SnS2 (P6_3mc): finding the pressure that gives a chosen band gap

The task is to find the pressure that gives SnS2 (P6_3mc) a band gap of 1.084 eV, to within 0.030 eV. The band gap is calculated with r2SCAN+D3(BJ) in VASP. Calculations can be run only at the settings 0, 2, 4, 6 and 8 GPa.

Starting at 0 GPa, we obtain 1.595 eV. The opening run sat at one end of the range of settings. Its value is too high. This leaves only the settings on one side. The search continues with 4 GPa, which yields 1.207 eV. By a linear estimate, the target lies at about 5.3 GPa. The closest setting we can use is 6 GPa, which gives 1.098 eV. This value is close enough to the target of 1.084 eV. No further run is needed.

The runs discussed so far are summarised in the table below, in the sequence in which they were performed.

| pressure (GPa) | band gap (eV) |
|---|---|
| 0 | 1.595 |
| 4 | 1.207 |
| 6 | 1.098 |